MgO (rock salt): finding the share of Mg replaced by Zn for a given maximum zone-centre vibration frequency

Question: at which share of Mg replaced by Zn does the maximum zone-centre vibration frequency of MgO (rock salt) reach 498 cm⁻¹, within 4 cm⁻¹? Calculations with PBEsol in VASP answer it. Only the following settings are available: 0, 25, 50, 75 and 100 %.

Start at 75 %. Result: 475 cm⁻¹. The result is below the target. To find the direction, a second run is made at 50 %. Result: 499 cm⁻¹. The result is close enough to the target 498 cm⁻¹. No further run is needed.